This section describes a search for the share of Te replaced by S that brings the lattice parameter a of BiSbTe2Se (single layer) to 3.969 Å, within a tolerance of 0.010 Å. All runs used PBEsol in GPAW. The setting can take only the values 0, 16.7, 66.7, 83.3 and 100 %, and no other values were available for the calculations.

We started at 83.3 %, which gives 4.006 Å.

The result is too high, but with only one point the direction of change is unknown. A second run at 66.7 % gives 4.041 Å.

The change was in the wrong direction, so we tried 100 %, on the opposite side. This gives 3.969 Å.

This value is close enough to the target of 3.969 Å, and no further runs are needed.